Here the strain along [001] under uniaxial stress is varied until the band gap of SiO2 (rutile) comes to 6.46 eV, allowing 0.02 eV either way. Each run is an r2SCAN calculation in Quantum ESPRESSO 7.5. Before these calculations, the structures had been relaxed with a different method, PBEsol. Only the following settings can be run: -3, -2, -1 and 0 %.

The first run, at -2 %, gives 6.33 eV.

Since the result is too low and a single run cannot tell the direction, I checked -1 % as well. The result there is 6.19 eV.

From a straight line through the two most recent results, the target should be at about -2.9 %. The run at -3 %, as close as possible to that, gives 6.46 eV.

That is within tolerance of the target, so the search stops here.